### CaF2 (fluorite): elastic constant C44 against pressure

Aim: find the pressure at which CaF2 (fluorite) has an elastic constant C44 of 40.8 GPa, within 0.5 GPa, using PET-OMAD-S in UPET. The only available settings are 0, 4, 8 and 16 GPa.

First run at 0 GPa: 34.3 GPa.

The opening run took the outermost setting and fell short of the target. This leaves a single direction open. Moving to 8 GPa gives 42.3 GPa.

Since the results at 0 GPa and 8 GPa bracket the target, 4 GPa is tried next and gives 41.0 GPa.

With this result inside the tolerance, the search is complete.

Exactly 40.8 GPa would lie at about 3.88 GPa, interpolated between runs.